Which biaxial strain in the (001) plane gives Hf2WMoO10 (Pm) a density of 6.92 g/cm³, within 0.01 g/cm³? Runs with MACE-MPA-0 in MACE settle the question. Calculations are available only at the following settings: -0.5, 0, +0.5 and +1 %.

The first run, at -0.5 %, gives 7.05 g/cm³. The value so far is too high. Since stretching a crystal usually lowers its density, the next run uses +0.5 %, which gives 6.96 g/cm³.

A straight line through the two latest runs gives about +0.94 %. Rounded to the nearest setting, +1 %, the run yields 6.92 g/cm³. The value falls inside the tolerance around the target, 6.92 g/cm³, and the search ends.